The biaxial strain in the (10-10) plane is sought at which Mg4SiGeO8 (P3m1) has a mean nearest-neighbour distance of 1.829 Å, within 0.001 Å, using calculations with SevenNet-l3i5 in SevenNet. Runs could be performed at 0, +0.75, +1.5 and +2.25 % and at no other settings.

The search starts at 0 %, which gives 1.823 Å. The result is too low, and because stretching a crystal usually moves its atoms apart, the search moves to +0.75 %, where the value is 1.826 Å. A linear estimate from the last two runs puts the target near +1.50 %. The closest setting available is +1.5 %, which gives 1.829 Å. The target of 1.829 Å is met at +1.5 %, where the value is 1.829 Å.

The runs described above are listed below in the order in which they were made.

\begin{tabular}{lr}
\hline
strain (\%) & mean nearest-neighbour distance (Å) \\
\hline
0 & 1.823 \\
0.75 & 1.826 \\
1.5 & 1.829 \\
\hline
\end{tabular}